A wanted maximum zone-centre phonon frequency without LO shift for SiGe3 (P2_1/m), reached by changing the biaxial strain in the (001) plane

The maximum zone-centre phonon frequency without LO shift of SiGe3 (P2_1/m) should reach 500.40 cm⁻¹ within 2.00 cm⁻¹. The biaxial strain in the (001) plane is varied to find the point. Method: Tersoff, program: LAMMPS. The available settings are -2, -1, 0, +1 and +2 %. No others can be run.

Run 1, at 0 %: 493.54 cm⁻¹. Below target. With one point the trend is unknown, so +2 % is tried next. Result: 469.95 cm⁻¹. A straight line through the last two runs reaches the target at about -0.6 %. The nearest available setting is -1 %. It gives 505.24 cm⁻¹. No setting reaches the target of 500.40 cm⁻¹. The neighbouring settings -1 % and 0 % give results on either side of it. Neither result is within the tolerance. The closer one is -1 %, with 505.24 cm⁻¹. A straight line between the two results reaches the target at about -0.6 %.